Which of 11 crystals that contain titanium has a density of 2.7 g/cm³, within 0.3 g/cm³? We calculate the density for one candidate at a time, with PBEsol in VASP. Here are the candidates with their known mean atomic mass:

| candidate | mean atomic mass (u) |
|---|---|
| HfTi2TaN4 (Pmm2) | 64 |
| Ti6AlSn (P-3m1) | 54 |
| TiRh (WC type) | 75 |
| Ti3Al4 (C2/m) | 36 |
| Eu2TiSnO6 (P4/mmm) | 57 |
| TiVWC2 (R3m) | 61 |
| Hf2Ti2C3N (R-3m) | 63 |
| TiNbAlC (P-6m2) | 45 |
| TiW (P3m1) | 116 |
| TiSiO4 (Ima2) | 23 |
| MgTi2ZnO6 (Cm) | 28 |

For crystals that contain titanium, earlier results suggest that the density is mostly higher when the mean atomic mass is higher. We let this guide the search.

First comes TiVWC2: 9.3 g/cm³. Since the value is too high, the next candidate has a lower mean atomic mass: TiSiO4 with 23 u, giving 1.7 g/cm³. The last two results give a linear estimate of about 28 u for the mean atomic mass. Of the remaining crystals, MgTi2ZnO6, at 28 u, is nearest, and it gives 4.1 g/cm³. After three runs, we stop. The results and the search rule point to a mean atomic mass between 23 u and 28 u for the wanted crystal. No candidate left untried has a value there. The nearest we found was 1.7 g/cm³, for TiSiO4.